The question is which pressure gives AlGaIn2Se6 (P-6m2) a volume per atom of 25.000 Å³, within 0.030 Å³. It was answered by calculations with PW91 in VASP. Bear in mind that we can only look at 0, 0.5, 1 and 1.5 GPa, since those are the settings for which runs can be done here.

A first calculation at 0 GPa yields 25.437 Å³. The value so far is too high. Since pressure lowers the volume per atom, the next setting to try is 1 GPa, which gives 25.012 Å³. That meets the target within the tolerance, which ends the search after two runs.